Among 11 films that contain manganese, which reaches a net spin moment per atom of 0.916 μB to within 0.040 μB? Calculations with VASP 6.6.1 at the PBE level, one crystal at a time, decide it. Earlier calculations give the density of states near the Fermi level of each candidate:

```
candidate       crystal structure                    film  DOS within 0.2 eV of the Fermi level (states/eV per atom)
Mn3AsP2(001)                    –  9 Å, As at the surface                                                       0.70
MnP(100)                     Pnma                   5.2 Å                                                       0.73
NaMnP(100)                 P4/nmm                   9.4 Å                                                       0.53
MnCoAs2(100)               Pmn2_1                   3.4 Å                                                       0.75
Mn2As(001)                 P4/nmm                  12.6 Å                                                       1.05
VMnN2(11-20)                 R-3m                   4.3 Å                                                       0.61
MnCuSe2(11-20)               R-3m                   5.6 Å                                                       0.44
MnInNi2(110)              Heusler                   6.4 Å                                                       0.74
MnGaGe(100)                P4/nmm                   9.9 Å                                                       0.47
NbMn2Al(110)              Heusler                   6.4 Å                                                       0.93
Mn2Fe3(001)                     –  7 Å, Mn at the surface                                                       1.06
```

Earlier results for films that contain manganese show that those with a higher density of states near the Fermi level mostly have a larger net spin moment per atom, which guides the choice.

1. We start with NaMnP(100), which gives 0.636 μB.
2. Since the value is too low, we pick VMnN2(11-20) with its higher density of states near the Fermi level (0.61 states/eV per atom) and obtain 0.840 μB.
3. The last two results, joined by a straight line, suggest a density of states near the Fermi level of roughly 0.64 states/eV per atom. The remaining candidate nearest to it, Mn3AsP2(001) at 0.70 states/eV per atom, yields 0.941 μB.

Mn3AsP2(001) reaches 0.941 μB, which meets the target.